Among 12 crystals of two elements, we look for one that reaches a density of 6.682 g/cm³, within 0.500 g/cm³, calculating each candidate with PBEsol+D3 in Quantum ESPRESSO. We start from the mean atomic mass of each candidate, which the table gives:

```
candidate         mean atomic mass (u)
MgS (rock salt)                     28
AgAu (WC type)                     152
WMo (Cmmm)                         140
BN (zinc blende)                    12
TiAl3 (I4/mmm)                      32
SnO (P4/nmm)                        67
TlBr (CsCl type)                   142
TiPd (P4/mmm)                       77
TiNi (CsCl type)                    53
PbO (P4/nmm)                       112
PtTe (R-3m)                        161
HfC (rock salt)                     95
```

Among crystals of two elements, a higher mean atomic mass mostly goes with a higher density, as earlier results show. The search uses this to choose its candidates. Starting with MgS, we find a density of 2.727 g/cm³. This is too low, so the next candidate has a higher mean atomic mass: TiPd, with 77 u. It gives 8.732 g/cm³. Too high, so we pick a crystal with a lower mean atomic mass, namely TiNi at 53 u. It yields 6.923 g/cm³. With 6.923 g/cm³, TiNi meets the target of 6.682 g/cm³, and the search ends after three runs.